Here it is shown how the biaxial strain in the (001) plane can be found at which the minimum direct gap of CsPbF3 (cubic perovskite) equals 2.290 eV to within 0.010 eV. Each run is a calculation with LDA in SIESTA. It should be kept in mind that runs are possible at -1.5, -0.75, 0, +0.75 and +1.5 % and at no other settings.

A value of 2.388 eV is found in the first run, which is made at 0 %. So far the value is too high. One run is not enough to show which way to go, so the calculation is repeated at -1.5 %, giving 2.189 eV. The next setting is found with a straight line through the last two runs, which meets the target at about -0.74 %. At -0.75 %, the nearest setting available, a value of 2.291 eV is obtained. The difference from the target, 2.290 eV, is now within the tolerance, so the search can be ended.